### Pressure as a control on the lattice parameter c of Tl3AsS3 (R3m)

The aim is to find the pressure at which Tl3AsS3 (R3m) attains a lattice parameter c of 7.0082 Å, to within 0.0400 Å. Calculations with r2SCAN in GPAW provide the answer. Only the settings 0, 2, 4 and 6 GPa enter the calculations, so the answer must come from among them.

Starting at 0 GPa, we find 7.1243 Å. The value so far is too high. Since pressure usually shortens the lattice parameters, the search moves to 4 GPa, which gives 6.8176 Å. A linear estimate places the target at about 1.5 GPa. Taking the nearest available setting, 2 GPa, we obtain 6.9332 Å. Neither 0 GPa nor 2 GPa brings the result within the tolerance, although the target of 7.0082 Å lies between their values. The search therefore reports 2 GPa as the closest, with 6.9332 Å, and estimates from a straight line between the two that the target lies at about 1.2 GPa.